This entry searches for the biaxial strain in its plane at which the minimum direct gap of MoS2 (single layer) is 2.6 eV, allowing 0.1 eV. HSE06@PBE calculations in GPAW supply the values. Structural relaxation was done beforehand with PBEsol. The calculations can be set up at -1.6, -0.8, 0, +0.8 and +1.6 %, and at no other settings.

The first run, at 0 %, gives 2.3 eV. This is below the target. To see how the value responds, I run at -1.6 % as well and get 2.6 eV. The result is within the tolerance, so no further runs are needed. The search took two runs in total.